### How strain along [001] under uniaxial stress controls the mean nearest-neighbour distance of Al5GaN6 (Cm)

The task: find the strain along [001] under uniaxial stress at which the mean nearest-neighbour distance of Al5GaN6 (Cm) comes to 1.905 Å, within 0.001 Å. The runs use MACE-MPA-0 in MACE. Each run must use one of the listed settings. These are -2.4, -1.6, -0.8 and 0 %.

The search begins at 0 %, with a result of 1.907 Å. Our value is too high. Because stretching a crystal usually moves its atoms apart, the search moves toward -0.8 %. That run gives 1.904 Å. This is within the tolerance. The search ends.